## Which strain along [010] under uniaxial stress brings CoRu3 (Imm2) to the set maximum atomic spin moment

For CoRu3 (Imm2), the strain along [010] under uniaxial stress is varied until the maximum atomic spin moment is 0.534 μB within 0.008 μB. Each run is a PBEsol calculation in VASP. Possible settings: -3, -1.5, 0, +1.5 and +3 % only.

A first calculation at 0 % yields 0.503 μB.
The result lies below the target, so a second run at +3 % is needed to find the direction. It gives 0.001 μB.
Reversing direction, the run at -1.5 % gives 0.529 μB.
Close enough to 0.534 μB, and the search stops here.